**Screening crystals of space group P4/nmm for a given mean nearest-neighbour distance**

Which of these 10 crystals of space group P4/nmm has a mean nearest-neighbour distance of 2.002 Å, within 0.040 Å? We calculate the mean nearest-neighbour distance with rev-vdW-DF2 in Quantum ESPRESSO, one candidate at a time.

The mean atomic mass of all candidates is known beforehand and is given in the table.

| candidate | mean atomic mass (u) |
|---|---|
| BaGeF4 | 47.7 |
| MgPbO2 | 65.9 |
| CdPbO2 | 87.9 |
| MgGeO2 | 32.2 |
| BSb | 66.3 |
| SrSnBr4 | 87.7 |
| SnS | 75.4 |
| AlAuTeSe | 107.6 |
| GeSnTe2 | 111.6 |
| ZnGeO2 | 42.5 |

For crystals of space group P4/nmm, earlier results give a useful rule: the mean atomic mass and the mean nearest-neighbour distance mostly rise together, so a higher mean atomic mass points to a larger mean nearest-neighbour distance. We let this guide the search.

We begin with MgPbO2, which gives 2.164 Å. Too high. We therefore choose ZnGeO2, with a lower mean atomic mass of 42.5 u, and obtain 2.023 Å. So this crystal fits the target within the tolerance, and we stop here.